**Matching a chosen maximum zone-centre phonon frequency without LO shift within crystals of space group P-4m2**

This search goes through 13 crystals of space group P-4m2 one at a time, calculating the maximum zone-centre phonon frequency without LO shift with PBEsol in VASP 6.6.1, until one reaches 393 cm⁻¹ within 20 cm⁻¹.

Values of bulk modulus already calculated for the candidates:

| candidate | bulk modulus (GPa) |
|---|---|
| MgCdSe2 | 50 |
| BeCuS2 | 94 |
| MgCdTe2 | 39 |
| Al2SbP | 67 |
| Co2IN | 105 |
| AlGa3Sb4 | 53 |
| Ga2SbP | 65 |
| NaIn3Sb2Te2 | 30 |
| KMgScN2 | 49 |
| Cd3HgS4 | 61 |
| Cd4Te3Se | 44 |
| HfTaC2 | 203 |
| Si5Ge3 | 84 |

The choice is steered by earlier results for crystals of space group P-4m2, in which bulk modulus and maximum zone-centre phonon frequency without LO shift mostly rise together, a higher bulk modulus going with a higher maximum zone-centre phonon frequency without LO shift.

1. The calculation for Co2IN, the first candidate, gives 606 cm⁻¹.
2. Too high. Moving to a lower bulk modulus, we try MgCdSe2 (50 GPa), which gives 280 cm⁻¹.
3. Linear estimate from the last two results: a bulk modulus of about 69 GPa. The closest remaining candidate is Al2SbP, at 67 GPa, which gives 384 cm⁻¹.

That is the one. Three runs in all.